## On the biaxial strain in the (010) plane required for a chosen effective electron mass in SbI3Cl8 (P-1)

The aim is to find the biaxial strain in the (010) plane that brings the effective electron mass of SbI3Cl8 (P-1) to 2.01 mₑ with a tolerance of 0.01 mₑ. Calculations are carried out at the MS2 level in VASP. The calculations employ structures relaxed in advance with r2SCAN+D3(BJ). No settings other than -4.5, -3, -1.5 and 0 % were included in the calculations.

The first calculation, at 0 %, gives 2.13 mₑ. With the extreme setting yielding an excessive value in the first run, the remaining candidates all lie on a single side. The subsequent calculation at -1.5 % returns 2.07 mₑ. From a linear estimate through the last two points, the target should lie at roughly -3.0 %. At -3 %, the closest available setting, we obtain 2.01 mₑ. Agreement with 2.01 mₑ is thus achieved within the tolerance, concluding the search after three runs.

For reference, the complete set of runs is given below in order of execution.

```
strain (%)  electron mass (mₑ)
0                         2.13
-1.5                      2.07
-3                        2.01
```